The longitudinal speed of sound of crystals of four elements and the search for a target value

This section describes a search among 14 crystals of four elements for a longitudinal speed of sound of 5.870 km/s, allowing 0.100 km/s. Candidates are calculated one at a time with MACE-MPA-0+D3(BJ) in MACE. As a starting point, earlier calculations supply the mean nearest-neighbour distance of each candidate, summarised below.

| candidate | mean nearest-neighbour distance (Å) |
|---|---|
| CdGe2SnO7 (C2) | 1.8271 |
| Cs2Sn2I3Br3 (Pmmm) | 3.2028 |
| HfAl2SnO6 (P4/mmm) | 1.9839 |
| LaTaSn2O6 (C2/m) | 2.0971 |
| LaIn2AsO6 (P-3m1) | 2.1791 |
| Li2HfTeO6 (R3) | 1.9621 |
| Hf2AlPt2Sb (I-42d) | 2.6625 |
| Sr2LuFeO6 (Fm-3m) | 2.1055 |
| Sc2SiSnO7 (Cm) | 1.8266 |
| ErYV2O8 (I-4) | 1.8529 |
| SrMnSeO6 (P312) | 1.9141 |
| ZnIn4CdO8 (F-43m) | 2.1397 |
| GaIn3Cu4O8 (C2/m) | 1.9206 |
| ScAlIn2O6 (P-6m2) | 2.0074 |

The search is guided by a trend seen in earlier results for crystals of four elements, namely that those with a larger mean nearest-neighbour distance mostly have a lower longitudinal speed of sound. We begin with ScAlIn2O6, whose longitudinal speed of sound comes out at 6.865 km/s. To bring the value down, the next candidate is LaIn2AsO6, with a larger mean nearest-neighbour distance, namely 2.1791 Å. Its result is 5.352 km/s. If the value changed linearly with the mean nearest-neighbour distance, the target would lie at about 2.1203 Å. Of the candidates still open, Sr2LuFeO6 (2.1055 Å) is the closest, and it gives 5.829 km/s. This value lies within the tolerance of the target, so this crystal is the one we were looking for.